Runs with r2SCAN in VASP were carried out on V10Si3Sn3 (P-62m) to find the biaxial strain in the (10-10) plane that gives a volume per atom of 14.624 Å³, within 0.040 Å³. Calculations can be carried out only at the following settings: -3.6, -2.4, -1.2 and 0 %.

A first run was made at 0 %, giving 14.953 Å³. The value obtained so far is too high. Since stretching a crystal usually gives it more volume, the next run is made with −2.4 %, which gives 14.540 Å³.

As the target is enclosed by the runs at −2.4 % and 0 %, the setting −1.2 % between them was chosen. It gave 14.740 Å³. The search is concluded without a suitable setting being found. The target, 14.624 Å³, falls between the results for −2.4 % and −1.2 %, but both lie outside the tolerance. The best result is 14.540 Å³, obtained with −2.4 %, and the target would be reached at about −1.9 % by linear interpolation.